The aim is to find which of 14 films that contain nitrogen has a density of states near the Fermi level of 0.34 states/eV per atom, to within 0.02 states/eV per atom. The density of states near the Fermi level is calculated for one candidate at a time with PBEsol in VASP.

Each candidate's mean nearest-neighbour distance is already known from earlier work and is given in the table below.

```
candidate	crystal structure	film	mean nearest-neighbour distance (Å)
ZrHf2CN2(110)	I4mm	9.1 Å	2.1840
Ti3MoN2(010)	Imm2	6.2 Å	1.9986
GdN(001)	rock salt	9.8 Å	2.3379
WMo3N2(100)	Imm2	6.3 Å	2.0624
ScCu2IN2(11-20)	P-6m2	8.1 Å	2.0804
Hf5NbN6(100)	C2/m	9.5 Å	2.1576
TiMo3N2(010)	Imm2	4.2 Å	2.0733
Ti2N(001)	I4_1/amd	11.0 Å	2.0377
Ta3V2N5(10-10)	–	8 Å, V at the surface	2.0287
Hf3C2N(001)	Immm	14.5 Å	2.2306
TiWN2(10-10)	P-3m1	4.9 Å	2.0377
Zr3Hf2N5(010)	Immm	6.8 Å	2.1933
Ti2NbN3(110)	I4/mmm	4.3 Å	2.0843
ZrTi2N3(100)	C2/m	19.6 Å	2.0951
```

For films that contain nitrogen, previous results suggest that the density of states near the Fermi level is mostly lower when the mean nearest-neighbour distance is larger, and the candidates are chosen with this in mind.

The first calculation, for Ti2NbN3(110), gives a density of states near the Fermi level of 0.65 states/eV per atom.

As the result is too high, the search moves to a larger mean nearest-neighbour distance, choosing Zr3Hf2N5(010) (2.1933 Å). This gives 0.35 states/eV per atom.

With this result the crystal sought has been found, and the search ends.